Picking a crystal by its minimum direct gap from crystals that contain magnesium

Here the search runs over crystals, not settings: 11 crystals that contain magnesium, each calculated in turn with G0W0@PBE in ABINIT, until one has a minimum direct gap of 2.47 eV within 0.20 eV. The crystal structures were relaxed beforehand with another method, r2SCAN. Each candidate's mean atomic mass is already available:

```
candidate,mean atomic mass (u)
KMgSb (P4/nmm),61.72
CsMgBi (P4/nmm),122.06
NaMgSb (P4/nmm),56.35
CaMg2N2 (P-3m1),23.34
CaMg2Bi2 (P-3m1),101.33
MgF2 (fluorite),20.77
CaMg2As2 (P-3m1),47.71
KMgAs (P4/nmm),46.11
MgCdSeS (Pmm2),61.94
Mg2Si (antifluorite),25.56
MgHCl (P6_3/mmc),20.25
```

Among crystals that contain magnesium, a higher mean atomic mass mostly goes with a smaller minimum direct gap, according to earlier results. This helps us choose.

Starting with NaMgSb, we get a minimum direct gap of 1.86 eV. This lies below the target. A crystal with a lower mean atomic mass comes next, namely KMgAs (46.11 u), and the result is 1.66 eV. The rule of thumb fails for KMgAs: its result moved away from the target. The mean atomic mass is not the whole story, so we go on. Since the value is too low, the next candidate has a lower mean atomic mass: Mg2Si with 25.56 u, giving 2.35 eV. So this is the crystal we wanted, found after three runs.